The candidates are 13 crystals of two elements. The goal is a maximum zone-centre phonon frequency without LO shift of 246 cm⁻¹, within 20 cm⁻¹. We calculate the maximum zone-centre phonon frequency without LO shift of one candidate after another, with SevenNet-0 in SevenNet. The volume per atom of every candidate is known from earlier calculations. Here they are.

| candidate | structure | volume per atom (Å³) |
|---|---|---|
| NaSn2 | Fd-3m | 30.79 |
| Ta2W | Fmmm | 17.55 |
| Cu5Ir | C2/m | 12.38 |
| Sn6O | P-31c | 23.50 |
| CaTe3 | P4/mmm | 32.68 |
| Co3Ru | Cmc2_1 | 11.57 |
| Y2O3 | R-3c | 14.95 |
| NaCl | rock salt | 23.00 |
| ZnO | P4_2/mmc | 12.26 |
| Si3C | R3m | 14.47 |
| Nb2Au3 | I4/mmm | 17.91 |
| SiSn | Imm2 | 27.28 |
| In2Pd | R3m | 21.13 |

Earlier results for crystals of two elements show that a larger volume per atom mostly goes with a lower maximum zone-centre phonon frequency without LO shift. We use this to choose.

First candidate: Sn6O. Result: 183 cm⁻¹. The value is too low. A smaller volume per atom should help, so we try In2Pd (21.13 Å³). It gives 163 cm⁻¹. The result for In2Pd moved away from the target. This goes against the rule of thumb. So the volume per atom is not all that counts. The search goes on. A value below the target calls for a smaller volume per atom. The choice is Nb2Au3, whose volume per atom is 17.91 Å³, and its result is 220 cm⁻¹. A straight line through the last two results puts the target at a volume per atom of about 16.44 Å³. Of those left, Ta2W comes nearest, with 17.55 Å³. It gives 133 cm⁻¹. The rule of thumb did not hold for Ta2W. Its result moved away from the target. The volume per atom is not all that counts. The search goes on. To bring the value up, Cu5Ir is chosen for its smaller volume per atom (12.38 Å³). Result: 247 cm⁻¹. This meets the target. Cu5Ir has 247 cm⁻¹.